Which of 10 crystals of space group P3m1 has a mean nearest-neighbour distance of 2.486 Å, to within 0.020 Å? The mean nearest-neighbour distance is calculated with WC in SIESTA, one candidate at a time.

We start from the following table, which gives the known mean atomic mass of each candidate.

```
candidate    mean atomic mass (u)
Ga2InAs2P                      73
InCoNi2Sb                      83
Zn5CdO6                        45
ZrSiC2                         36
Ga5InSb3As3                    88
GaIn2AsP2                      73
BaCaY2Mg8                      46
Si2GeC                         35
LaScO3                         46
YScO3                          36
```

Previous results for crystals of space group P3m1 suggest that a higher mean atomic mass generally accompanies a larger mean nearest-neighbour distance. The choice of candidate is guided by this.

We begin with LaScO3, and its mean nearest-neighbour distance is found to be 2.183 Å. To bring the value up, we move to Ga2InAs2P, whose mean atomic mass of 73 u is higher. Its result is 2.451 Å. The target has not been reached, and so the next choice is InCoNi2Sb, with a higher mean atomic mass (83 u). This gives 2.483 Å. So this is the crystal we were seeking, and no further candidates need be examined.